# Identifying a crystal with the required formation energy among crystals that contain tantalum

This section describes a search among 10 crystals that contain tantalum for one whose formation energy equals -2.69 eV/atom, within 0.10 eV/atom. Each candidate is calculated individually with PBEsol in GPAW 26.7.0.

The volume per atom of each candidate is known from earlier calculations and is listed below.

| candidate | structure | volume per atom (Å³) |
|---|---|---|
| ZrTi2TaSi4 | Pm | 15.356 |
| TaNbSe5 | Pm | 27.556 |
| TaGe2Sb | R3m | 20.168 |
| TaVIr2 | P4/mmm | 14.539 |
| TaNbIr4Mo2Si4 | Pm | 14.321 |
| Zr2TiTaSi4 | Pmm2 | 16.198 |
| KNaTa2O6 | P4/mmm | 12.522 |
| BaSrTa2O6 | Amm2 | 13.255 |
| HfTiTa4Nb4C10 | P2/m | 11.011 |
| Ti2TaAl8W | Imm2 | 15.476 |

In earlier results for crystals that contain tantalum, those with a larger volume per atom have mostly shown a higher formation energy. The search makes use of this relation when selecting candidates.

Starting with TaGe2Sb, the result obtained is 0.17 eV/atom.

The value lies above the target. The search therefore moves to KNaTa2O6, whose volume per atom of 12.522 Å³ is smaller, and obtains -2.69 eV/atom.

The target of -2.69 eV/atom is met by KNaTa2O6, which gives -2.69 eV/atom. In total, two runs were required.